## Finding the strain along [11-20] under uniaxial stress at which PSe (P-3m1) has the desired volume per atom

This search concerns PSe (P-3m1): which strain along [11-20] under uniaxial stress brings its volume per atom to 19.362 Å³, within 0.007 Å³? Each run is a calculation with PBE+D3(BJ) in VASP. The runs are restricted to the settings 0, +0.75, +1.5 and +2.25 %. Intermediate values cannot be computed.

A first run is made at 0 %. It gives 19.280 Å³. It is known that stretching a crystal usually gives it more volume. With the current value too low, this points to +1.5 % as the next setting, which gives 19.364 Å³. This is within the tolerance, and the search ends here.